### Locating a specified mean nearest-neighbour distance among crystals of four elements

For 12 crystals of four elements, the mean nearest-neighbour distance is calculated with PBE+D3 in SIESTA, candidate by candidate, until one reaches 3.252 Å within 0.050 Å. Each candidate's mean atomic mass is available in advance and appears in the table below.

| candidate | structure | mean atomic mass (u) |
|---|---|---|
| Zn3CdTe2S2 | Cmm2 | 78 |
| Sb2SeSI2 | Pmc2_1 | 101 |
| BiSb3Te3Se3 | R3m | 119 |
| Al2GaInP4 | P-42m | 45 |
| Ga3SbAsP | Imm2 | 73 |
| BaCaMg4Bi4 | P2/m | 111 |
| In4TeSe2S | P3m1 | 97 |
| Zn2SiSnN4 | Pc | 42 |
| Cs2AgSbI6 | P4/mmm | 126 |
| KNaH2O2 | Pm | 16 |
| Al2GaSb2As5 | Cm | 74 |
| SiSnPb2O6 | R-3 | 66 |

Among crystals of four elements, a higher mean atomic mass mostly goes with a larger mean nearest-neighbour distance, according to earlier results. This guides the choice of candidates. The search starts with SiSnPb2O6, which gives 2.025 Å. To raise the result, the search moves to a higher mean atomic mass, choosing BiSb3Te3Se3 (119 u). Its result is 2.987 Å. Too low. The next candidate, Cs2AgSbI6, has a higher mean atomic mass of 126 u and gives 3.239 Å. This crystal meets the target of 3.252 Å, found after three runs.